This section locates, by PBEsol calculations in Quantum ESPRESSO, the biaxial strain in the (001) plane for which the phonon-limited hole mobility at 300 K of GaAs (zinc blende) equals 1504 cm²/(V s) within 80 cm²/(V s). The mobility also draws on other calculations: HSE06 bands from VASP, and GGA electron–phonon couplings from Quantum ESPRESSO. Calculations are available only at 0, +1.5, +3 and +4.5 %.

Starting at 0 %, we obtain 401 cm²/(V s). Starting from an extreme setting, the first run fell short of the target. With one side of the range excluded, +3 % was chosen next and gave 1301 cm²/(V s). The last step went the right way, yet not far enough. A further run at +4.5 % gives 1726 cm²/(V s). Between +3 % and +4.5 %, two adjacent settings, the result passes through 1504 cm²/(V s) without either run falling within the tolerance. The search thus ends without a match. The nearest result, 1301 cm²/(V s), belongs to +3 %, and interpolation places the target at about +3.7 %.